Finding the biaxial strain in the (010) plane that gives CO2 (Ima2) a chosen minimum direct gap

At which biaxial strain in the (010) plane does the minimum direct gap of CO2 (Ima2) come to 6.80 eV, within 0.03 eV? The following runs with PBE+D3(BJ) in SIESTA settle this. In this workflow the setting can take the values -2, -1, 0, +1 and +2 % and nothing in between.

A first run at −1 % yields 7.14 eV.

This is above the target, and one run does not show which way to go, so a second run is made at −2 %. It gives 7.30 eV.

The linear estimate from the last two runs is about +1.1 %, so the next run is at +1 %, the nearest available setting. It gives 6.80 eV.

That is close enough to 6.80 eV to fall within the tolerance, and the search stops after three runs.